Among 8 films with (11-20) faces that contain silver, we seek one with a work function of 3.612 eV (within 0.060 eV). Candidates are calculated singly, with LDA in VASP, until one meets this. Each candidate's mean nearest-neighbour distance, known from earlier work of this kind, is given in the table that follows.

| candidate | crystal structure | film | mean nearest-neighbour distance (Å) |
|---|---|---|---|
| AgAuSeS(11-20) | R3m | 8.0 Å | 2.377 |
| Ag2F(11-20) | CdI2 type | 5.8 Å | 2.368 |
| Li3Ag2(11-20) | – | 8 Å, Ag at the surface | 2.546 |
| SrCuAgSi(11-20) | R3m | 6.3 Å | 2.518 |
| MgAg(11-20) | R-3m | 8.9 Å | 2.759 |
| InAg2(11-20) | R3m | 6.1 Å | 2.730 |
| CoAg(11-20) | WC type | 7.9 Å | 2.399 |
| SrAgAs(11-20) | P6_3/mmc | 6.7 Å | 2.712 |

Within films with (11-20) faces that contain silver, earlier calculations suggest that a larger mean nearest-neighbour distance usually comes with a smaller work function. That tendency guides which candidate is tried next.

For the first candidate, Li3Ag2(11-20), the work function comes out at 4.332 eV. Since the value exceeds the target, the next candidate should have a larger mean nearest-neighbour distance. This is InAg2(11-20), at 2.730 Å, which yields 4.402 eV. The result for InAg2(11-20) moved away from the target, against the rule of thumb, so mean nearest-neighbour distance is not all that counts. The search goes on. As the result lies above the target, the next choice is MgAg(11-20), with a larger mean nearest-neighbour distance of 2.759 Å. It gives 3.623 eV. This is the crystal that was sought, so the search stops after three runs.